Which of 10 crystals that contain sulfur has a band gap of 0.520 eV, within 0.080 eV? To answer this, PBEsol+D3(BJ) calculations are run in SIESTA on one candidate after another. Earlier calculations give the formation energy for each candidate, as shown in the following table.

```
candidate          formation energy (eV/atom)
Na4Mg2Se3S (Fmm2)                     −1.1207
In2SeS (Cm)                           −0.5383
Cu3AsS4 (Pmn2_1)                      −0.2846
CdZnS2 (R3m)                          −0.7412
Cd4TeSeS2 (Cm)                        −0.4868
Na4Mg2SeS3 (Fmm2)                     −1.2138
Ga2SeS (Cm)                           −0.6574
Zn2SeS (Ima2)                         −0.6306
MgCd3Se2S2 (R3m)                      −0.7644
Al2SeS (Cm)                           −0.7902
```

Among crystals that contain sulfur, earlier results show that those with a higher formation energy mostly have a smaller band gap. This trend guided the choice of candidates.

1. Starting with Na4Mg2Se3S, the calculated band gap is 2.514 eV.
2. With the result too high, Cd4TeSeS2 is chosen next for its higher formation energy of −0.4868 eV/atom. It gives 0.564 eV.

Since this lies within the tolerance, the crystal in question is the one sought, and the search stops after two runs.